Goal: find the biaxial strain in the (001) plane at which the mean nearest-neighbour distance of ZrHfTiNbO8 (I-4) is 1.988 Å, give or take 0.002 Å. The calculations are done with PBE in VASP. Only a fixed set of settings is available for runs, namely 0, +1.2, +2.4 and +3.6 %.

The first run, at 0 %, gives 1.956 Å.

Running +1.2 % next gives 1.966 Å. The choice of side comes from the fact that stretching a crystal usually moves its atoms apart, and the value before it was too low.

A linear estimate based on the last two runs lands at about +3.8 %. The run at the nearest setting, +3.6 %, gives 1.988 Å.

This falls inside the tolerance, so the search is finished.